### Search over share of S replaced by Se for a given density of FeS2 (Pnnm)

The question addressed here is at which share of S replaced by Se the density of FeS2 (Pnnm) comes to 6.65 g/cm³, allowing a deviation of 0.10 g/cm³. Calculations with PBE, run in Quantum ESPRESSO, are used to answer it. Runs can be carried out at 0, 25, 50, 75 and 100 % and at no other settings.

The search begins at 0 %, where the result is 4.89 g/cm³. The search began at one end of the settings, where the result turned out too low. Only one direction was left open after that, and the following run, at 50 %, gave 6.12 g/cm³. Drawing a straight line through the two most recent results puts the target at about 72 %. The closest setting that can be used is 75 %, which gives 6.63 g/cm³. This is within the tolerance of the target, so the search ended here after three runs.

Each run mentioned in this section appears in the table below, arranged in the order of execution.

| share replaced (%) | density (g/cm³) |
|---|---|
| 0 | 4.89 |
| 50 | 6.12 |
| 75 | 6.63 |